Finding the share of Ga replaced by In that gives Ga3AsP2 (Cmc2_1) a chosen longitudinal speed of sound

My aim was to find the share of Ga replaced by In for which the longitudinal speed of sound of Ga3AsP2 (Cmc2_1) comes to 4.51 km/s with an accuracy of 0.03 km/s. I did this with PET-OMAD-S in UPET. Only 16.7, 66.7, 83.3 and 100 % could be used as settings in my runs.

At 100 %, where I began, the value came out as 4.40 km/s.

The starting setting was already at the limit of the range, and the value was too low, so only one direction was left to search. The run with 83.3 % gave 4.50 km/s. Since this lies within the tolerance, I took it as the final result and stopped.